For BaSrZr2O6 (Amm2), we look for the shear strain between [100] and [010] at which the minimum direct gap comes to 3.47 eV, within 0.01 eV. Each run is a calculation with PBEsol in Quantum ESPRESSO. Calculations are available only at the following settings: 0, +1.12, +2.25 and +3.38 %.

The first run, at 0 %, gives 3.49 eV.

Since the first run already sat at one end of the range of settings and its value was too high, the remaining candidates all lie on one side of it. Of these, +2.25 % comes next, and it gives 3.42 eV.

A linear estimate from the last two runs puts the target at about +0.6 %. The nearest setting we can use is +1.12 %, and it gives 3.47 eV.

That is close enough to 3.47 eV, and the search stops after three runs.